At which share of Y replaced by Zr does the elastic constant C11 of YB2 (P6/mmm) come to 443.29 GPa, within 20.00 GPa? The following runs with PET-OMAD-S in UPET settle this. Calculations are available only at the following settings: 0, 25, 75 and 100 %.

At 75 %, the first calculation gives 481.80 GPa. The value is too high. With only one run we cannot tell the direction, so we try 100 % next and get 512.50 GPa. A linear estimate based on the last two runs points to about 44 %. At 25 %, the closest setting available, we obtain 381.33 GPa. The workflow stops here and reports that no setting reaches the target. The target of 443.29 GPa lies between the results of the adjacent settings 25 % and 75 %, and neither is within the tolerance. Of the two, 75 % is closer, giving 481.80 GPa. A linear estimate between them suggests about 56 %.